Finding a crystal with a target minimum direct gap among crystals of space group Pmm2

Which of the 13 crystals of space group Pmm2 has a minimum direct gap within 0.10 eV of 0.73 eV? I calculated the candidates in turn with LAK, using VASP.

The table below gives the mean nearest-neighbour distance of the candidates, taken from earlier calculations.

| candidate | mean nearest-neighbour distance (Å) |
|---|---|
| ScTaPb2O6 | 2.0622 |
| AlInSbP | 2.5604 |
| Ca3SbAs | 3.0195 |
| GaIn3As3P | 2.5921 |
| SnPbBi2O6 | 2.1574 |
| KScHf2O6 | 2.0714 |
| MgZn3O4 | 1.9846 |
| Sr2TiSnO6 | 2.1298 |
| GaIn3As2P2 | 2.5374 |
| ZrSn2Pb3O9 | 2.1537 |
| Ba2ScTaO6 | 2.1688 |
| TaNb3N4 | 2.2385 |
| KYSO | 2.4300 |

Among crystals of space group Pmm2, a larger mean nearest-neighbour distance has generally gone together with a smaller minimum direct gap in earlier results. The selection here is guided accordingly.

1. Starting with SnPbBi2O6, the result is 1.45 eV.
2. Since the result is above the target, I chose a crystal with a larger mean nearest-neighbour distance, namely KYSO (2.4300 Å), which gave 1.97 eV.
3. This result for KYSO runs against the expected trend, so the mean nearest-neighbour distance cannot be relied on entirely. Since the result is above the target, I chose a crystal with a larger mean nearest-neighbour distance, namely GaIn3As3P (2.5921 Å), which gave 0.55 eV.
4. A linear estimate from the last two points places the target near a mean nearest-neighbour distance of 2.5716 Å. The closest remaining candidate is AlInSbP, at 2.5604 Å, which yielded 0.69 eV.

This crystal is accordingly the one that was being looked for, and no further candidates need to be examined.